The task is to locate the shear strain between [100] and [001] for which the minimum direct gap of SiGe7Sn2C10 (C2) equals 2.12 eV, with a tolerance of 0.01 eV. All runs use HSE06 in VASP. Before these calculations, all structures had been relaxed using PBE. Calculations are available only at 0, +0.75, +1.5 and +2.25 %, so the question can be answered only for these settings.

Starting at +1.5 %, the calculation returns 2.16 eV.

This is above the target, and a single run does not show in which direction to move, so a second run is made at 0 %. It gives 2.21 eV.

A linear estimate based on the last two results gives about +2.70 %. At +2.25 %, the nearest available setting, the value is 2.12 eV.

Since the target of 2.12 eV is met within the tolerance, the search stops here.